Which of the crystals of three elements has the effective hole mass we need

The question was which of these 10 crystals of three elements reaches an effective hole mass of 2.043 mₑ, give or take 0.060 mₑ. I worked through them one by one with PBE in VASP 6.6.1. Here is the minimum direct gap for each candidate, taken from earlier calculations:

```json
[
  {"candidate": "Y2Mg3As4", "structure": "P-43m", "minimum direct gap (eV)": 1.7},
  {"candidate": "RbInTe2", "structure": "I4/mcm", "minimum direct gap (eV)": 1.3},
  {"candidate": "Li4AgBr5", "structure": "R-3m", "minimum direct gap (eV)": 2.9},
  {"candidate": "CaClF", "structure": "P6_3/mmc", "minimum direct gap (eV)": 5.5},
  {"candidate": "Li7AuO4", "structure": "R-3m", "minimum direct gap (eV)": 2.8},
  {"candidate": "K2Sn2O3", "structure": "R-3m", "minimum direct gap (eV)": 1.2},
  {"candidate": "Zr3GeO8", "structure": "I-42m", "minimum direct gap (eV)": 4.2},
  {"candidate": "TaBO4", "structure": "I4_1/amd", "minimum direct gap (eV)": 3.5},
  {"candidate": "ZnGeCl6", "structure": "R-3", "minimum direct gap (eV)": 1.4},
  {"candidate": "GeSnN2", "structure": "R3m", "minimum direct gap (eV)": 1.5}
]
```

For crystals of three elements, previous results suggest that a larger minimum direct gap tends to mean a larger effective hole mass, and I picked candidates accordingly.

For GeSnN2, my first calculation, I got 1.022 mₑ. As the last result was too low, the search moved to a larger minimum direct gap and took TaBO4 (3.5 eV), giving 1.886 mₑ. Joining the last two results with a straight line, I expected the target at a minimum direct gap of roughly 3.9 eV. So I took Zr3GeO8 (4.2 eV) and got 2.012 mₑ. So this one fits, and I did not need to look further.